# Determination of the biaxial strain in the (001) plane at which VGaSb4O10 (Cm) attains a specified band gap

The aim is a band gap of 2.119 eV (tolerance 0.010 eV) for VGaSb4O10 (Cm), to be reached by adjusting the biaxial strain in the (001) plane. All runs are carried out with CP2K 2026.2 at the LDA level. Prior to these calculations, all structures were relaxed using PBE. The available settings are restricted to -2.4, -1.6, -0.8 and 0 %.

The initial run is carried out at -2.4 % and gives 1.928 eV.

At the outermost setting used in the first run, the value came out too low, which leaves only the settings on one side. Of these, -1.6 % is taken next and gives 1.995 eV.

From a straight line through the two latest points, the target is expected at about -0.12 %. A run at 0 %, the nearest possible setting, gives 2.125 eV.

Agreement with the target within the tolerance is reached, and the search is closed, three runs having been made.